This section describes a search for the biaxial strain in the (0001) plane that brings the strain normal to the plane of Ga2TeSe (P6_3mc) to 0.4 %, with a tolerance of 0.1 %. All runs use rev-vdW-DF2 in VASP 6.6.1. The available settings are limited to -1.6, -0.8, +0.8 and +1.6 %, and no runs are possible at other values.

The first run is made at +0.8 % and gives -0.5 %.
Because a crystal that is stretched in a plane usually gets thinner across it and the current value is too low, -1.6 % is chosen for the next run. It yields 1.0 %.
A linear estimate places the target at about -0.64 %. Since -0.8 % is the nearest setting available, the next run is made there, with a result of 0.5 %.
With this result inside the tolerance, the search is complete after three runs.